Transverse speed of sound of TiC (rock salt) as a function of share of Ti replaced by Hf

Calculations with PET-OMAD-S, performed in UPET 0.3.1, are used to determine the share of Ti replaced by Hf at which TiC (rock salt) attains a transverse speed of sound of 3.695 km/s, within 0.100 km/s. Runs are restricted to the settings 0, 25, 50, 75 and 100 %.

The first run, at 0 %, gives 5.593 km/s.

At the limit of the range the value obtained was higher than required. The search therefore moves inward to 50 %, for which the calculation gives 4.146 km/s.

Drawing a straight line through the two latest results gives about 66 % for the target. The run is made at 75 %, the nearest available setting, and yields 3.765 km/s.

This satisfies the tolerance. In total the search comprised three runs.